# Locating the share of Si replaced by Zn at which Zr2TiPtSi4 (Pm) attains a required lattice parameter c

We sought the share of Si replaced by Zn at which the lattice parameter c of Zr2TiPtSi4 (Pm) reaches 6.70 Å, within 0.01 Å, using PET-OMat-S calculations in UPET. Runs are available at 0, 6.25, 12.5 and 25 % and at no other settings.

We began at 6.25 %, which yields 6.93 Å. The value is too high. A further run at 12.5 % was needed to determine the direction of the trend, and gives 6.84 Å.

From the last two runs, a linear estimate puts the target at approximately 22.2 %. At 25 %, the closest available setting, the value is 6.70 Å. With the target of 6.70 Å now matched within the tolerance, the search ends after three runs.